At which thickness of a film with (001) faces does the mean nearest-neighbour distance of IrO2 (rutile) come to 1.900 Å, within 0.001 Å? Calculations with PBEsol, run in Quantum ESPRESSO, are used to settle this. The available settings are 4.7, 6.3, 7.9 and 9.5 Å, and runs at any other setting are not possible.

Starting at 6.3 Å, the workflow obtains 1.905 Å. As the result is too high and the direction of change is not yet known, the workflow tries 7.9 Å next and obtains 1.920 Å. The previous step went in the wrong direction, so the workflow turns to 4.7 Å, on the opposite side, where it obtains 1.901 Å. The value is close enough to the target, and the workflow ends the search at this point.